Question: which of these 14 films with (11-20) faces reaches a surface energy of 0.9 J/m², within 0.1 J/m²? We answer it with PBEsol in VASP, one candidate per run. For each candidate, the mean nearest-neighbour distance is known from earlier work. Here are the values.

| candidate | crystal structure | film | mean nearest-neighbour distance (Å) |
|---|---|---|---|
| AgAu(11-20) | R-3m | 4.3 Å | 2.80 |
| Ti2AlC(11-20) | P6_3/mmc | 7.6 Å | 2.21 |
| MgO(11-20) | wurtzite | 13.2 Å | 1.95 |
| Mg5TeS4(11-20) | R-3m | 7.5 Å | 2.48 |
| GaSbP6(11-20) | R3m | 18.2 Å | 2.30 |
| TiNbAlC(11-20) | P-3m1 | 7.7 Å | 2.24 |
| PdSb(11-20) | NiAs type | 12.3 Å | 2.68 |
| PdIr(11-20) | R-3m | 5.4 Å | 2.55 |
| TaMoC2(11-20) | P-6m2 | 7.4 Å | 2.10 |
| Bi4Te3(11-20) | R-3m | 9.0 Å | 2.96 |
| TaSnS2(11-20) | P6_3/mmc | 8.2 Å | 2.50 |
| Al4InAs3P2(11-20) | R3m | 6.0 Å | 2.41 |
| AlAuTe2(11-20) | R3m | 8.9 Å | 2.60 |
| Al6Ni(11-20) | R-3m | 7.1 Å | 2.59 |

Which candidate comes next? For films with (11-20) faces, earlier results help. A larger mean nearest-neighbour distance there mostly means a lower surface energy.

The first candidate is Bi4Te3(11-20). The calculation gives 0.5 J/m². The value is below the target. So the next crystal should have a smaller mean nearest-neighbour distance. PdSb(11-20) has 2.68 Å, and it gives 0.9 J/m². PdSb(11-20) gives 0.9 J/m². This meets the target of 0.9 J/m². It took two runs.